Here 12 crystals that contain iron are searched for a mean nearest-neighbour distance of 2.078 Å, within 0.020 Å. LDA runs in VASP 6.6.1 take them one after another.

Each candidate comes with a known mean atomic mass, as follows:

\begin{tabular}{lrr}
\hline
candidate & structure & mean atomic mass (u) \\
\hline
Fe2B & I4/mcm & 40.83 \\
FeNi & CsCl type & 57.27 \\
Fe3CoNiPt & P3m1 & 80.04 \\
Fe3Ni3Au2 & P2/m & 92.19 \\
Li4Fe4TeSe3S4 & P3m1 & 46.49 \\
Fe3Co4Pd4Pt & Pmm2 & 85.34 \\
Fe3RuC4 & R3 & 39.58 \\
Fe2CoNiB2 & Fmm2 & 41.82 \\
Fe3Co4 & R-3m & 57.61 \\
Fe2CoNi2Pd3 & Pmmm & 75.91 \\
Mn4Fe3Pt & I4/mmm & 72.80 \\
CrAl2Fe & P4/mmm & 40.45 \\
\hline
\end{tabular}

For crystals that contain iron, a higher mean atomic mass has mostly come with a larger mean nearest-neighbour distance in earlier results, and the choice uses this.

To begin, Fe3Co4 was calculated. It gives 2.373 Å.

The last result is above the target, so the search moves to a lower mean atomic mass. Fe3RuC4, with 39.58 u, gives 1.874 Å.

Joining the last two results by a straight line points to a mean atomic mass of roughly 46.95 u. Li4Fe4TeSe3S4 lies nearest with 46.49 u and yields 2.197 Å.

The last two points suggest, on a straight line, a mean atomic mass of about 43.94 u. With 41.82 u, Fe2CoNiB2 is the closest remaining choice, giving 2.082 Å.

The search ends here, after four runs. This crystal is the one sought.